For SiO2 (rutile), the goal is a mean nearest-neighbour distance of 1.7787 Å within 0.0004 Å, and the biaxial strain in the (001) plane that gives it is sought through SevenNet-l3i5 calculations in SevenNet 0.13.0. Runs are possible at -2.4, -1.2, 0, +1.2 and +2.4 % only, so the answer has to be one of these settings.

At 0 %, the first run yields 1.7750 Å.

Since the value is below the target and a single run gives no direction, a second run follows at −1.2 %, giving 1.7772 Å.

A straight line through the last two runs reaches the target at about −2.0 %. The nearest available setting is −2.4 %, which gives 1.7789 Å.

That result lies close enough to 1.7787 Å, so no further run is needed.